## Bulk modulus of Sc2GeO5 (C2/c) as a function of share of Sc replaced by Ga

Goal of this search: a bulk modulus of 149.3 GPa for Sc2GeO5 (C2/c), with a tolerance of 0.8 GPa. The setting varied is share of Sc replaced by Ga. Calculations use PBEsol in the unnamed code. The choice of settings is fixed. Calculations can be done at 0, 33.3, 41.7 and 100 %, and at no other values.

At 100 %, the first run gives 164.0 GPa. Because the first run sat at the end of the range and came out too high, only one side can be searched. 41.7 % is tried next. It yields 153.2 GPa. A straight line through the last two runs reaches the target near 20.6 %. The closest available setting is 33.3 %. It gives 150.8 GPa. Still short of the target. Going further, to 0 %, gives 148.9 GPa. The result matches 149.3 GPa within the tolerance. We stop here.

The next table collects the runs described above. Their order is the order in which they were made.

| share replaced (%) | bulk modulus (GPa) |
|---|---|
| 100 | 164.0 |
| 41.7 | 153.2 |
| 33.3 | 150.8 |
| 0 | 148.9 |